Finding the biaxial strain in the (111) plane that gives FeNi2S4 (spinel) a chosen density

The question is at which biaxial strain in the (111) plane the density of FeNi2S4 (spinel) reaches 4.903 g/cm³, within 0.005 g/cm³. Calculations with CHGNet 0.3.0 in the chgnet package are used to answer it. No settings other than -1.5, -0.75, 0, +0.75 and +1.5 % can be run.

A first run at 0 % gives 4.856 g/cm³.

So far the value is too low. The relevant fact is that stretching a crystal usually lowers its density. Accordingly, -1.5 % is tried next. Its result is 4.904 g/cm³.

With this value the target is reached within the tolerance. The search is complete.